# Matching a required density within crystals that contain aluminium

The density of 13 crystals that contain aluminium is calculated one candidate at a time, with MACE-MPA-0 in MACE, until one reaches 6.7 g/cm³ within 0.2 g/cm³.

Known mean atomic mass of the candidates:

<table>
<tr><th>candidate</th><th>structure</th><th>mean atomic mass (u)</th></tr>
<tr><td>AlGa3Sb2N2</td><td>Cm</td><td>63.46</td></tr>
<tr><td>Al2Ga2PN3</td><td>P3m1</td><td>33.30</td></tr>
<tr><td>Sc2AlN3</td><td>P-3m1</td><td>26.49</td></tr>
<tr><td>Al3Ag</td><td>P4/mmm</td><td>47.20</td></tr>
<tr><td>Ti3Al2Cu2</td><td>I4mm</td><td>46.38</td></tr>
<tr><td>Al6CuPt2</td><td>P-3m1</td><td>68.40</td></tr>
<tr><td>Al3Ni</td><td>Cmmm</td><td>34.91</td></tr>
<tr><td>Al2GaIn3O9</td><td>P-3m1</td><td>40.81</td></tr>
<tr><td>TaAl2Cu</td><td>I-4m2</td><td>74.61</td></tr>
<tr><td>Al5Ir</td><td>R-3c</td><td>54.52</td></tr>
<tr><td>Y3Sc2AlN6</td><td>C2/m</td><td>38.97</td></tr>
<tr><td>Nb12AlAgPt2</td><td>P2/m</td><td>102.49</td></tr>
<tr><td>NaAlGaAgO4</td><td>P3m1</td><td>36.45</td></tr>
</table>

The choice is guided by earlier results for crystals that contain aluminium: a higher mean atomic mass usually comes with a higher density.

Starting with Al3Ag gives a density of 4.7 g/cm³.

The result lies below the target, so TaAl2Cu is tried next, as its mean atomic mass is higher (74.61 u). It gives 8.1 g/cm³.

Drawing a straight line through the two most recent results points to a mean atomic mass of roughly 63.32 u. Among the candidates left, AlGa3Sb2N2 lies closest, at 63.46 u, and its calculation returned 5.5 g/cm³.

Following a linear estimate, the target should lie at a mean atomic mass of about 68.61 u. No remaining crystal is closer to this than Al6CuPt2, at 68.40 u. Its result is 6.7 g/cm³.

That is close enough to the target, and this crystal is the one looked for.